To find at which biaxial strain in the (001) plane the lattice thermal conductivity at 300 K of KMgF3 (cubic perovskite) comes to 6.91 W/(m K), within 0.07 W/(m K), we ran calculations with PBEsol in VASP 6.6.1. Runs are possible at -1.6, -0.8, 0, +0.8 and +1.6 % and at no other setting.

A first run at +1.6 % gives 5.43 W/(m K). The starting setting sat at the edge of what is available, and the value it produced is too low. That leaves only settings on one side. Running 0 % next gives 6.14 W/(m K). Drawing a straight line through the last two results gives about -1.74 % for the target. The closest setting that can be run is -1.6 %. It gives 6.87 W/(m K). That is within the accepted range of the target, so the search finishes here.